Matching a set shear modulus within crystals of space group Pm

Using SevenNet-0 in SevenNet 0.13.0, the shear modulus is calculated candidate by candidate until one of the 15 crystals of space group Pm comes within 2.0 GPa of 67.8 GPa. Each candidate's volume per atom comes from earlier calculations and is shown in the following table.

| candidate | volume per atom (Å³) |
|---|---|
| AlGa2As2P | 22.66 |
| PtPb3Te2Se2 | 30.81 |
| Ti2TaPd3Si2Ge | 15.31 |
| PdPt3SiGe3 | 16.45 |
| La2LuScO6 | 14.75 |
| Ti2PdRuGe4 | 16.22 |
| Sc2BiSbTe4Se2 | 33.56 |
| Ni6Pd2SiGe7 | 14.18 |
| Si4GeSnN8 | 11.89 |
| ScBiSb2Te4Se2 | 32.39 |
| CsK3Ag2Bi2 | 39.14 |
| Al3CoNi3Pt | 12.20 |
| HfTiNb2O8 | 12.05 |
| La3Y3Nb2O14 | 14.44 |
| CoPtSiGe | 14.07 |

Earlier results for crystals of space group Pm show that those with a larger volume per atom mostly have a lower shear modulus. This guides the choice of candidates.

For Si4GeSnN8, the first candidate, the result is 76.0 GPa. That is too high, so a crystal with a larger volume per atom comes next: Ti2TaPd3Si2Ge, with 15.31 Å³. It gives 39.3 GPa. By a linear estimate from the last two results, the target corresponds to a volume per atom of about 12.65 Å³. Among those left, Al3CoNi3Pt is nearest with 12.20 Å³. It gives 51.8 GPa. With the result too low, HfTiNb2O8 follows, having a smaller volume per atom of 12.05 Å³. It gives 66.9 GPa. Here the search is complete. This is the crystal that matches 67.8 GPa.